The task: find, among 9 crystals that contain gold, a crystal whose degree of spin polarisation near the Fermi level is 92.81 % within 3.00 %. We run PBEsol in Quantum ESPRESSO, one candidate at a time. The crystal structures were relaxed beforehand with PBE, a different method from the one used here. For all candidates the mean atomic mass is known in advance:

| candidate | structure | mean atomic mass (u) |
|---|---|---|
| MnAuSi | half-Heusler | 93.33 |
| MnAuSn | half-Heusler | 123.54 |
| MnAu4 | I4/m | 168.56 |
| CrAu4 | I4/m | 167.98 |
| Fe2Co2Au3 | I4mm | 117.21 |
| Ni5Au3 | I4/mmm | 110.55 |
| CdNiAu3Se4 | P-43m | 119.77 |
| MnAuSb | half-Heusler | 124.56 |
| VAu4 | I4/m | 167.76 |

The choice follows a trend seen for crystals that contain gold. Earlier results show that a higher mean atomic mass mostly comes with a lower degree of spin polarisation near the Fermi level.

1. For MnAu4, the first candidate, the degree of spin polarisation near the Fermi level is 8.35 %.
2. That is too low, so the next pick has a lower mean atomic mass: Ni5Au3, at 110.55 u. It gives 76.64 %.
3. From the last two results, a straight line gives a mean atomic mass of about 96.81 u. Closest among the rest is MnAuSi at 93.33 u, which gives 92.03 %.

So this crystal is the one we were looking for.